Tuning the volume per atom of In2Co (Fddd) through the pressure

The aim is to find the pressure at which the volume per atom of In2Co (Fddd) reaches 17.605 Å³, within 0.070 Å³. Calculations with r2SCAN in the unnamed code are used to answer this. Only the settings 0, 2.5, 5, 7.5 and 10 GPa were available for the runs.

We start at 0 GPa, where the calculation yields 18.034 Å³. At this point the result is too high. It is known that pressure lowers the volume per atom. This points the search toward 5 GPa, where the value is 17.229 Å³. From the last two runs, a linear estimate puts the target at about 2.7 GPa. The closest setting available is 2.5 GPa, and there the result is 17.603 Å³. Since this falls within the tolerance, the search is finished.

The following table gathers every run from the preceding description, in chronological order.

| pressure (GPa) | volume per atom (Å³) |
|---|---|
| 0 | 18.034 |
| 5 | 17.229 |
| 2.5 | 17.603 |